Here the goal is a volume per atom of 21.814 Å³ for KNaH2S2 (Pm), to within 0.300 Å³, by adjusting the share of S replaced by Se. I did the calculations with r2SCAN in the unnamed plane-wave code. Runs are only possible at 0, 25, 50, 75 and 100 %, so I'll stick to those.

I started at 100 % and got 22.903 Å³. With the first run placed at one end of the range of settings and its result too high, all remaining candidates lie on a single side. Among them, 75 % comes next, and it gives 22.637 Å³. Right direction, not far enough. Going on to 50 % gives 22.478 Å³. The change was in the right direction, just too small, so the next run was at 25 %, which gives 21.053 Å³. Neither 25 % nor 50 % is within the tolerance, although 21.814 Å³ lies between their results and there is no setting in between. 50 % is the closest, giving 22.478 Å³. Linear interpolation gives about 38 % for the target.